For Fe2B (I4/mcm), the share of B replaced by Ga giving a lattice parameter a of 5.0762 Å, within 0.0090 Å, was sought. The runs used PBEsol in the unnamed code. Runs were available for 0, 6.25, 12.5 and 25 %, and only for these.

A first run was made at 25 %. It gave 5.1645 Å. Next came 6.25 %, which gave 5.0309 Å. It was chosen because the first run, made at an extreme setting, had given a value that was too high, leaving settings on one side only. A linear estimate from the last two runs put the target at about 12.6 %. The run was made at 12.5 %, the closest setting available, and gave 5.0811 Å. This was within the tolerance, and the search ended after three runs.